We search among 15 films with (001) faces for one with an electron affinity of 3.51 eV within 0.20 eV, computing one candidate at a time with PBEsol in Quantum ESPRESSO 7.5. Earlier calculations give the mean nearest-neighbour distance for every candidate, as the following table shows.

\begin{tabular}{lrrr}
\hline
candidate & crystal structure & film & mean nearest-neighbour distance (Å) \\
\hline
RuTe2(001) & Pa-3 & 9.6 Å & 2.574 \\
Ta2ZnO6(001) & P4\_2/mnm & 9.2 Å & 1.871 \\
YCrO3(001) & Pnma & 10.4 Å & 1.996 \\
NaF(001) & rock salt & 6.9 Å & 2.315 \\
Cs2RbBr3(001) & – & 10 Å, Cs at the surface & 3.422 \\
Al2Ga2GeO8(001) & C2/m & 15.2 Å & 1.827 \\
SrZrO3(001) & Pnma & 11.5 Å & 2.112 \\
Hf2N2O(001) & C2/c & 7.2 Å & 2.042 \\
AlN(001) & rock salt & 14.2 Å & 2.014 \\
BaSrPdO3(001) & – & 13 Å, Ba at the surface & 2.201 \\
ScInO3(001) & C2/m & 13.1 Å & 2.073 \\
KF(001) & rock salt & 15.9 Å & 2.632 \\
MgO(001) & rock salt & 8.4 Å & 2.099 \\
Ca3Mg2Cl10(001) & – & 10 Å, Mg at the surface & 2.483 \\
Cs2Te(001) & Pnma & 11.4 Å & 3.648 \\
\hline
\end{tabular}

Among films with (001) faces, a larger mean nearest-neighbour distance has mostly gone together with a smaller electron affinity in earlier results, and the search makes use of this.

The first candidate is Hf2N2O(001), and its electron affinity comes out as 4.09 eV. The result lies above the target. We move to a larger mean nearest-neighbour distance and choose BaSrPdO3(001) (2.201 Å), which yields 2.05 eV. A linear estimate from the last two results places the target near a mean nearest-neighbour distance of 2.087 Å. We take MgO(001), the closest remaining candidate at 2.099 Å, and obtain 1.67 eV. The rule of thumb fails for MgO(001), so more than the mean nearest-neighbour distance matters here. We go on with the search. To raise the result, we pick ScInO3(001), whose mean nearest-neighbour distance is smaller at 2.073 Å. The calculation gives 3.69 eV. The result lies within the tolerance. We take this crystal as the answer and end the search.